### GaAlAs2 (P3m1): pressure required for a given band gap

The question was at which pressure the band gap of GaAlAs2 (P3m1) would be 0.652 eV, with a tolerance of 0.030 eV. It was answered by runs with PBEsol in PySCF. The available settings were limited to 0, 2, 4 and 8 GPa, and no runs were made at other values.

At 8 GPa, the starting point, the result was 0.989 eV. At the outermost setting, the first run had returned a value above the target. The search continued on the one remaining side with 4 GPa, which gave 0.843 eV. The straight line through the two most recent results crossed the target near -1.2 GPa. At 0 GPa, the nearest available setting, the result was 0.606 eV. With the target between the values found at 0 GPa and 4 GPa, a run at 2 GPa, within that range, followed and gave 0.732 eV. Neither 0 GPa nor 2 GPa gave a result within the tolerance, although the two settings were neighbours and their results enclosed the target of 0.652 eV. Of the two, 0 GPa was closer, with 0.606 eV. The target would have been reached at about 0.7 GPa on a straight line between them.